To find which of 11 crystals of space group R3 has a minimum direct gap of 2.09 eV within 0.20 eV, I calculated the candidates one by one using GPAW at the PBE0@PBE level. The geometry of each crystal comes from a prior relaxation with PBEsol.

For all candidates the mean atomic mass is known beforehand, as shown here.

```
candidate	mean atomic mass (u)
KLiTaNbS6	51.23
SrHfC3N6	35.11
LuAlGa2O6	43.74
KLiTaNbO6	41.59
AlGaIn2O6	42.23
Cd6TeSe5	99.74
WGe3Pb3O12	63.96
Li2TaNbO6	38.37
MgZnSn2O6	42.31
HfZn2GeO6	47.79
LiNb2HO6	28.98
```

Earlier results for crystals of space group R3 show that those with a higher mean atomic mass mostly have a smaller minimum direct gap, and I used this to guide the choice. A first calculation for LiNb2HO6 gave 5.81 eV. This is too high, so I turned to a crystal with a higher mean atomic mass: WGe3Pb3O12, whose mean atomic mass is 63.96 u. It gave 5.80 eV. As the result was above the target, the next candidate needed a higher mean atomic mass. Cd6TeSe5, with 99.74 u, gave 2.12 eV. This crystal is the one that was sought, and the search ended after three runs.